**A search over the pressure for a wanted band gap of NaTlO2 (R-3m)**

The aim of this experiment is to find the pressure at which NaTlO2 (R-3m) has a band gap of 0.71 eV, with a tolerance of 0.01 eV. The runs use PBEsol in VASP. Within this protocol, a run can be made at each of 0, 1.5, 3 and 4.5 GPa, and at no setting outside this list.

Run 1 is made at 0 GPa. It gives 0.64 eV. The starting setting was the most extreme one available, and the value it produced was too low. It follows that the answer must lie among the settings on one side only. The next step therefore takes 3 GPa, with the result 0.71 eV. That is within the tolerance, and no further run is needed.